Which strain along [010] under uniaxial stress brings Sc2S3 (C2/m) to the wanted transverse strain

At which strain along [010] under uniaxial stress does Sc2S3 (C2/m) reach a transverse strain of 0.120 %, within 0.030 %? I worked this out with SevenNet-0+D3(BJ) calculations in SevenNet 0.13.0. Only -1, -0.5, +0.5 and +1 % are available as settings for these runs.

The run at +0.5 % came first, with −0.130 %. With the current value too low, and given that a crystal that is stretched in one direction usually shrinks across it, the sensible next step was −1 %. It produced 0.264 %.

The last two runs, joined by a straight line, point to roughly −0.45 %. I used −0.5 %, the closest available, and it gave 0.132 %. This lands close enough to the target of 0.120 %, and the search ended after three runs.